### Screening crystals of space group Cmc2_1 by band gap

A band gap of 7.8 eV, to within 0.2 eV, is wanted from among 11 crystals of space group Cmc2_1. The band gap is worked out in Quantum ESPRESSO with rev-vdW-DF2, one crystal at a time. Below are the candidates and their already known mean atomic mass.

| candidate | mean atomic mass (u) |
|---|---|
| Sn2SbS2Br3 | 82.9 |
| MgGeO2 | 32.2 |
| HF | 10.0 |
| ScHO2 | 19.5 |
| ZnSnO2 | 54.0 |
| SnTe | 123.2 |
| SbAs | 98.3 |
| Sn2SbS2I3 | 100.5 |
| CdSnO2 | 65.8 |
| GeSn3Se4 | 93.1 |
| Sn2SbS2Cl3 | 66.2 |

For crystals of space group Cmc2_1, earlier results link a higher mean atomic mass with a smaller band gap in most cases. That trend steers the choice of candidate.

The first candidate is CdSnO2, with a band gap of 0.3 eV.

Since the value is too low, HF is chosen for its lower mean atomic mass of 10.0 u. Its result is 7.8 eV.

The crystal matches the target of 7.8 eV, so no further crystals need checking.